### Which of the films with (010) faces that contain oxygen has the wanted ionisation energy

The task was to find a crystal with an ionisation energy of 3.18 eV, within 0.10 eV, among 13 films with (010) faces that contain oxygen. Calculations used PBEsol in VASP 6.6.1, one crystal after another. Earlier calculations gave the mean nearest-neighbour distance of each candidate. The table lists them.

<table>
<tr><th>candidate</th><th>crystal structure</th><th>film</th><th>mean nearest-neighbour distance (Å)</th></tr>
<tr><td>Si2CSO(010)</td><td>Cc</td><td>6.2 Å</td><td>1.7818</td></tr>
<tr><td>Zn2SiO4(010)</td><td>Pbam</td><td>4.7 Å</td><td>1.8194</td></tr>
<tr><td>TaNbO5(010)</td><td>P2_1/m</td><td>7.7 Å</td><td>1.8680</td></tr>
<tr><td>SiGeN2O(010)</td><td>Cc</td><td>11.3 Å</td><td>1.6890</td></tr>
<tr><td>ZrO2(010)</td><td>P2_1/c</td><td>7.8 Å</td><td>2.0181</td></tr>
<tr><td>Ta2O5(010)</td><td>–</td><td>13 Å, O at the surface</td><td>1.9285</td></tr>
<tr><td>Ba2CuO3(010)</td><td>Immm</td><td>8.2 Å</td><td>2.1380</td></tr>
<tr><td>K2SCl2O5(010)</td><td>–</td><td>11 Å, S at the surface</td><td>1.7827</td></tr>
<tr><td>LaYO3(010)</td><td>P2_1/m</td><td>7.5 Å</td><td>2.2116</td></tr>
<tr><td>NbGaO4(010)</td><td>Cmmm</td><td>10.0 Å</td><td>1.9489</td></tr>
<tr><td>ZrHfO4(010)</td><td>P2_1/c</td><td>9.7 Å</td><td>1.9986</td></tr>
<tr><td>NaSc2AgO4(010)</td><td>C2/m</td><td>4.8 Å</td><td>2.0792</td></tr>
<tr><td>AlInCu2O4(010)</td><td>C2/m</td><td>6.1 Å</td><td>1.8580</td></tr>
</table>

We relied on a trend seen in films with (010) faces that contain oxygen. Where the mean nearest-neighbour distance was larger, the ionisation energy was mostly lower. The next candidate was picked on that basis.

The search began with TaNbO5(010), which gave 6.51 eV.

Above the target. A crystal with a larger mean nearest-neighbour distance was needed. We took Ba2CuO3(010) (2.1380 Å), which gave 3.15 eV.

That was within the tolerance, so this crystal was the one sought. No more crystals were tried.